For MoS2 (single layer), the biaxial strain in its plane is sought at which the mean nearest-neighbour distance equals 2.442 Å to within 0.002 Å. The runs are done with RPBE in SIESTA 5.4.2. Runs are available only at -2.4, -1.2, 0, +1.2 and +2.4 %.

At 0 %, the first result is 2.433 Å. So far the value was too low. The next setting, +2.4 %, lies on the side indicated by the fact that stretching a crystal usually moves its atoms apart. Its result was 2.453 Å.

A straight line through the last two runs reaches the target at about +1.1 %. The nearest available setting, +1.2 %, gives 2.443 Å. This lies within the tolerance of the target, so the search ends.